Using AM05 in SIESTA, runs at several settings of biaxial strain in the (100) plane are made until the minimum optical phonon frequency of GeO2 (rutile) lies within 2.0 cm⁻¹ of 110.7 cm⁻¹. The setting must be one of 0, +0.8, +1.6 and +2.4 %, as no other runs are possible.

Starting at 0 %, the result is 106.2 cm⁻¹. Result of the first run: too low, at an extreme setting. That leaves the settings on one side only. Next: +0.8 %, which gives 113.9 cm⁻¹. Conclusion: no setting meets the target. 0 % and +0.8 % are neighbours, and the target of 110.7 cm⁻¹ falls between their results without either coming within the tolerance. Closest is +0.8 % at 113.9 cm⁻¹, and linear interpolation puts the target near +0.47 %.